Locating a target density of states near the Fermi level for WMoSi4 (Cmmm) by varying the thickness of a film with (100) faces

To find the thickness of a film with (100) faces that brings the density of states near the Fermi level of WMoSi4 (Cmmm) to 0.39 states/eV per atom within 0.01 states/eV per atom, a series of r2SCAN calculations was run in the unnamed plane-wave code. Calculations are, however, available only at 4.5, 6.7, 9 and 11.2 Å, so the answer must be drawn from these settings alone.

We begin at 11.2 Å, which gives 0.36 states/eV per atom. At the extreme setting tried first, the value came out too low. This leaves only the settings on one side of it, and of these 9 Å is the next to be tried, yielding 0.39 states/eV per atom. This agrees with the target of 0.39 states/eV per atom to within the tolerance, and the search ends after two runs.